Screening crystals of space group R-3m that contain sulfur by density of states near the Fermi level

Which of 12 crystals of space group R-3m that contain sulfur has a density of states near the Fermi level of 0.54 states/eV per atom, within 0.02 states/eV per atom? We calculate the density of states near the Fermi level candidate by candidate with PBEsol in GPAW.

The table below lists the volume per atom of each candidate from earlier calculations.

```
candidate	volume per atom (Å³)
Cd2SeS	20.873
Co3Pb2S2	16.098
Ni3Sn2S2	15.768
MnCoS2	13.558
NbInS4	19.733
Zn2SeS	17.015
HgSnS2	21.800
Pd3Bi2S2	20.207
TaVS2	14.261
Rh3Pb2S2	18.557
Hg2SeS	21.691
ZnGeS2	17.392
```

Among crystals of space group R-3m that contain sulfur, a larger volume per atom has mostly gone together with a lower density of states near the Fermi level in earlier results, and the search makes use of this. We begin with Pd3Bi2S2 and find 0.45 states/eV per atom. Too low. Next comes NbInS4, with a smaller volume per atom of 19.733 Å³. We obtain 0.48 states/eV per atom. Since the result is too low, we go to a smaller volume per atom: Rh3Pb2S2, at 18.557 Å³, gives 0.53 states/eV per atom. This crystal matches the target of 0.54 states/eV per atom, and the search stops after three runs.